Density of WMoSb2 (P-6m2) as a function of biaxial strain in the (10-10) plane

Below, the biaxial strain in the (10-10) plane is varied for WMoSb2 (P-6m2) until its density lies within 0.02 g/cm³ of 10.82 g/cm³. The calculations were done in VASP 6.6.1 with PBE. Results can be looked up for the settings -0.8, 0, +0.8 and +1.6 %, but not for any intermediate setting.

A first calculation at 0 % yields 10.85 g/cm³.
We know that stretching a crystal usually lowers its density. With the value too high, the next run uses +0.8 % and gives 10.77 g/cm³.
The closest result is 10.85 g/cm³, obtained with 0 %. That setting and its neighbour form the pair 0 % and +0.8 %, whose results bracket 10.82 g/cm³ without either falling within the tolerance. A straight line between them meets the target at approximately +0.30 %.